For AlAs (Pa-3), the question is which thickness of a film with (001) faces gives a minimum direct gap of 1.92 eV within 0.05 eV. It is answered with r2SCAN calculations, run in GPAW. Only the settings 3.5, 7, 10.4 and 13.9 Å are available for runs.

Starting at 13.9 Å, the calculation gives 1.51 eV.

A result below the target from the first run, made at an extreme setting, leaves only one side of the range to explore. The search therefore moves to 7 Å, where the value is 2.37 eV.

The target lies between the results at 7 Å and 13.9 Å, so the next run is at 10.4 Å, between them. It gives 1.90 eV.

The target, 1.92 eV, is reached within the tolerance, so the search ends.